The question was at which biaxial strain in the (0001) plane the band gap of Mg4Zn3O7 (R-3m) reaches 2.636 eV, within 0.008 eV. It was answered by calculations with r2SCAN+D4 in the unnamed plane-wave code. Before these calculations, the structures were relaxed with r2SCAN. No runs can be made at settings other than -1.2, 0, +1.2 and +2.4 %.

The search was started at 0 %, where 2.690 eV was obtained. Too high a value was obtained, and one run does not show which way to go. A second run at +2.4 % gave 2.579 eV. A linear estimate from the last two runs puts the target at about +1.2 %, so the nearest setting available, +1.2 %, was used next. It gave 2.637 eV. This agrees with the target of 2.636 eV within the tolerance. In total, three runs were made.